In this exercise we ask at which pressure the density of ZnFeCoSi (F-43m) reaches 7.32 g/cm³, within 0.02 g/cm³. We answer it with PBE calculations in VASP. The available settings are limited to 0, 3, 6 and 9 GPa.

At 0 GPa, the first calculation gives 7.17 g/cm³. The current value is too low, and pressure raises the density. Both together point to 6 GPa as the next setting. Running it gives 7.45 g/cm³. The last two runs define a straight line that meets the target at around 3.2 GPa. At 3 GPa, the closest setting, we get 7.32 g/cm³. The result falls within the tolerance, so the search is finished after three runs.